Here, CHGNet 0.3.0 calculations in the chgnet package locate the biaxial strain in the (0001) plane that gives PbTe (NiAs type) a mean nearest-neighbour distance of 3.280 Å to within 0.001 Å. Only the settings -4.5, -3, -1.5 and 0 % are available for this search.

The search begins at 0 %, which yields 3.295 Å. The current value is too high. It is known that stretching a crystal usually moves its atoms apart. This points the search to −1.5 %, and the run there gives 3.287 Å. By a linear estimate from the last two runs, the target lies at about −2.8 %. At the nearest setting, −3 %, the result is 3.280 Å. This meets the target of 3.280 Å within the tolerance, so no further run follows.